At which thickness of a film with (11-20) faces does the mean nearest-neighbour distance of Zn2Cd2SeS3 (R3m) come to 2.335 Å, within 0.002 Å? This is determined by calculations with PBEsol in the unnamed code. Runs can only be made at the following settings: 4, 6, 8 and 10 Å.

Starting at 6 Å, the result is 2.362 Å. This is too high, and the direction is not yet known. A second run at 4 Å gives 2.336 Å. That meets the target of 2.335 Å within the set tolerance, so no further runs are needed.